In this exercise, the band gap of 11 crystals that contain rubidium is calculated one candidate at a time, using LDA in ABINIT, until one comes within 0.10 eV of 2.46 eV. Structural relaxation was done beforehand, with PBE.

We already know the mean atomic mass of all the candidates. The values are listed below.

| candidate | structure | mean atomic mass (u) |
|---|---|---|
| Rb2ScInF6 | Fm-3m | 44.5 |
| RbAlSiO4 | P6_3 | 29.2 |
| RbMg2AgF6 | P4/mmm | 35.6 |
| RbBiO2 | R-3m | 81.6 |
| RbMgCl3 | P6_3/mmc | 43.2 |
| RbClO3 | R3m | 33.8 |
| RbAlO2 | Pna2_1 | 36.1 |
| CsRbScInF6 | F-43m | 49.2 |
| RbInSiO4 | P6_3 | 41.8 |
| RbLiTa2O6 | Amm2 | 55.0 |
| RbMgF3 | cubic perovskite | 33.4 |

In earlier results for crystals that contain rubidium, crystals with a higher mean atomic mass have usually had a smaller band gap. The search makes use of this trend. Our first candidate, RbBiO2, gives 0.78 eV. The value lies below the target, and the next choice is therefore RbLiTa2O6, with a lower mean atomic mass of 55.0 u. Its result is 2.43 eV. As this falls within the tolerance, the search ends with this crystal, after two runs in total.